I have 12 crystals that contain lead to choose from and want one with an effective hole mass of 1.24 mₑ, within 0.06 mₑ. The effective hole mass is calculated with rVV10 in the unnamed code, candidate by candidate.

I start from the minimum direct gap of each candidate, known from earlier calculations:

| candidate | structure | minimum direct gap (eV) |
|---|---|---|
| LuPbAsI2 | P-6m2 | 0.8 |
| ZnPbSe2 | P6_3mc | 0.9 |
| PbS | rock salt | 0.4 |
| ScPbPI2 | P-6m2 | 0.8 |
| PbO | Pbcm | 2.0 |
| PbHCl2 | P2_1/c | 1.2 |
| ZnPb2F6 | I4/mmm | 4.0 |
| ZnPbS2 | P-6m2 | 0.4 |
| HgPbS2 | P3m1 | 0.7 |
| PbSeO3 | P2_1/m | 2.7 |
| TiSnPb2O6 | P4mm | 2.3 |
| ZnPbO2 | P2_1/m | 1.6 |

I choose the next candidate using a trend from earlier results: in crystals that contain lead, a larger minimum direct gap mostly comes with a larger effective hole mass. The first candidate is PbO. Its effective hole mass comes out as 2.07 mₑ. Since the value is too high, I choose a crystal with a smaller minimum direct gap, namely PbS at 0.4 eV. Its result is 0.15 mₑ. From the last two results, a straight line suggests a minimum direct gap near 1.3 eV. I take PbHCl2, the nearest of those left at 1.2 eV, and obtain 1.21 mₑ. With this crystal I have found the one with 1.24 mₑ, after three runs in all.